At which biaxial strain in the (010) plane does the density of Si5GeN8 (Pm) reach 3.668 g/cm³ within 0.006 g/cm³? Determined by calculations with SevenNet-0+D3(BJ) in SevenNet. Of all settings, only -2.4, -1.6, -0.8 and 0 % can be used for runs.

The first run, at 0 %, gives 3.586 g/cm³.

As stretching a crystal usually lowers its density, a value that is too low points to -1.6 %. That run gives 3.671 g/cm³.

That matches 3.668 g/cm³ within tolerance, and the search stops here, after two runs.